## Volume per atom among crystals of three elements

We have 12 crystals of three elements. We want one whose volume per atom is 16.0 Å³, give or take 0.5 Å³. Candidates are calculated one by one with PBE+U in VASP 6.6.1. The known values of mean atomic mass for the candidates are as follows.

```
candidate  structure  mean atomic mass (u)
HfMn2O4       P4_122                 50.34
EuIr4B4       P4_2/n                107.12
Cr7PtO12         R-3                 37.55
EuEr2Pt2      P4/mbm                175.33
Cs6Mn2O5    P4_2/mnm                 75.95
Gd2Pd2Sn      P4/mbm                129.21
Cs2Co3O4        C2/c                 56.29
V2PbF8        I4/mmm                 41.92
EuTiO3        I4/mcm                 49.56
Ti2Co2O7        Fdd2                 29.60
Sc2Cr4O9        Pbam                 29.46
CsMnF5        Pmc2_1                 40.41
```

In crystals of three elements, mean atomic mass and volume per atom mostly move together. Those with a higher mean atomic mass tend to have a larger volume per atom. We choose with this in mind.

The first candidate is Sc2Cr4O9. Its volume per atom comes out at 11.8 Å³.

The result is below the target. We move to Cs2Co3O4, with a higher mean atomic mass of 56.29 u. Its result is 17.3 Å³.

This is above the target. Next comes EuTiO3, whose mean atomic mass is lower: 49.56 u. It gives 12.2 Å³.

A higher mean atomic mass should bring the value up. So we try HfMn2O4, at 50.34 u. The result is 13.0 Å³.

No match, then. The mean atomic mass of the wanted crystal ought to lie between 50.34 u and 56.29 u. That follows from the results and from the rule that guided the search. Yet none of the remaining candidates has a mean atomic mass in that range. The best result was for Cs2Co3O4: 17.3 Å³.